**Finding the biaxial strain in the (001) plane that gives GaAuTe2 (P4/nmm) a set density**

Using GPAW with PBE, we change the biaxial strain in the (001) plane for GaAuTe2 (P4/nmm) until its density lies within 0.03 g/cm³ of 8.31 g/cm³. Runs can be done only at -1.5, 0, +1.5 and +3 %.

The run at 0 % comes first and returns 8.72 g/cm³. The current result is too high. Because stretching a crystal usually lowers its density, the step goes to +1.5 %. It gives 8.52 g/cm³. A linear estimate based on the last two runs gives about +3.1 %. The closest setting available is +3 %, with 8.32 g/cm³. That meets the target 8.31 g/cm³ within the tolerance. Search complete after three runs.